# Finding the biaxial strain in the (001) plane that gives HfTiN2 (Pmmn) a chosen volume per atom

Our target is a volume per atom of 10.264 Å³ for HfTiN2 (Pmmn), with a tolerance of 0.020 Å³. The setting we vary is the biaxial strain in the (001) plane, and each run uses PET-MAD-S 1.6 in UPET 0.3.1. In this workflow the setting can take the values -3, -2, -1 and 0 % and nothing in between.

A first run at 0 % yields 10.684 Å³. The current value is too high. Since stretching a crystal usually gives it more volume, the next setting has to lie on the side that corrects this, which is -1 %. It gives 10.541 Å³. A linear estimate based on the last two runs points to about -2.9 %. At -3 %, the closest setting available, we obtain 10.263 Å³. That is close enough to 10.264 Å³ to fall within the tolerance, and the search stops after three runs.

The runs from this workflow are gathered in the table below, in the order of execution.

```
strain (%),volume per atom (Å³)
0,10.684
-1,10.541
-3,10.263
```